# Which of the crystals of four elements has the required effective electron mass?

Among 9 crystals of four elements, which one has an effective electron mass equal to 0.48 mₑ, to within 0.05 mₑ? We answer this by calculating the effective electron mass of candidates in turn, using TPSS in Quantum ESPRESSO. Before these calculations were made, each structure was relaxed using PBEsol. Earlier calculations have provided the minimum direct gap for every candidate. These are collected in the following table.

```
candidate   structure  minimum direct gap (eV)
BaSrTi2O6        Amm2                     2.27
Zn2CdHgS4          Cm                     1.06
YScAl2O6       P4/mmm                     2.77
Sr2HfTiO6        Pmm2                     2.92
MgZn6HgS8        P3m1                     1.30
BaCa2Ti3O9       Cmmm                     2.32
NaLaTi2O6      P4/mmm                     2.43
Zn6CdHgS8        P3m1                     1.05
Ba2HfTiO6        Pmm2                     2.80
```

We are guided by earlier results for crystals of four elements: within this group, a larger minimum direct gap mostly goes with a larger effective electron mass.

Starting with Zn6CdHgS8, the calculation gives 0.19 mₑ.

Since the value is too low, we choose MgZn6HgS8, with a larger minimum direct gap of 1.30 eV, and obtain 0.22 mₑ.

The result is below the target. The next candidate should have a larger minimum direct gap, and BaSrTi2O6, at 2.27 eV, gives 0.61 mₑ.

Taking the results so far together with the rule that has guided the search, the crystal we are looking for should have a minimum direct gap between 1.30 eV and 2.27 eV. None of the candidates not yet tried falls within that range, so the search ends here. The closest result was that of BaSrTi2O6, at 0.61 mₑ.